**A target effective hole mass among crystals that contain germanium**

This search runs through 9 crystals that contain germanium one by one. It stops at an effective hole mass of 1.68 mₑ, within 0.05 mₑ. All calculations use rSCAN in VASP 6.6.1. Earlier calculations give the minimum direct gap of each candidate:

```
candidate,structure,minimum direct gap (eV)
CdGeO3,R-3c,1.751
Si3Ge3N8,R-3m,3.296
Zr2GeSnO8,Cmm2,3.128
Si2GeSnO8,Pmmm,3.212
TiSi2GeO8,Immm,2.110
HfGeO4,I-4m2,4.104
TiSi2GeO8,P3m1,5.103
Ge3Sn3N8,R-3m,0.930
HfPtGe,half-Heusler,1.579
```

Among crystals that contain germanium, a larger minimum direct gap mostly goes with a larger effective hole mass. Earlier results show this. The choice of candidate follows it.

1. The first candidate is HfPtGe. Its effective hole mass comes out at 0.31 mₑ.
2. The value lies below the target. A candidate with a larger minimum direct gap is needed. Si3Ge3N8, at 3.296 eV, gives 0.81 mₑ.
3. This undershoots. The search turns to HfGeO4 (I-4m2), whose minimum direct gap is larger at 4.104 eV. The result is 3.44 mₑ.

The search ends without a match. Based on the results so far and the rule that guided the search, the wanted crystal should have a minimum direct gap between 3.296 eV and 4.104 eV. No untried candidate falls in that range. The closest result was that of Si3Ge3N8, at 0.81 mₑ.